Tuning MgSnO2 (P2_1/m) to a set minimum direct gap through the strain along [010] under uniaxial stress

For MgSnO2 (P2_1/m), the strain along [010] under uniaxial stress is changed until the minimum direct gap comes to 2.146 eV, within 0.009 eV. Method: revPBE+D3(BJ). Program: VASP. Runs are available only at -1, -0.5, 0, +0.5 and +1 %.

First run: −0.5 %, giving 2.171 eV.
That is too high. One run does not show which way to go. A second run is made at −1 %. It gives 2.141 eV.
This meets the target of 2.146 eV. No further runs.
By interpolation between runs, the setting for exactly 2.146 eV is about −0.917 %.